Goal: find the biaxial strain in the (0001) plane at which the density of Ga2InBi2Sb (P3m1) is 6.571 g/cm³, give or take 0.010 g/cm³. The calculations are done with r2SCAN in VASP. Runs can only be done at the following settings: -0.75, 0, +0.75 and +1.5 %.

The first result, at +1.5 %, is 6.495 g/cm³. We know that stretching a crystal usually lowers its density. With the current value too low, that points toward 0 %, which comes out at 6.633 g/cm³. Drawing a straight line through the last two results puts the target near +0.67 %. We run the closest setting, +0.75 %, and get 6.564 g/cm³. With that, the result is inside the tolerance and no further runs are needed.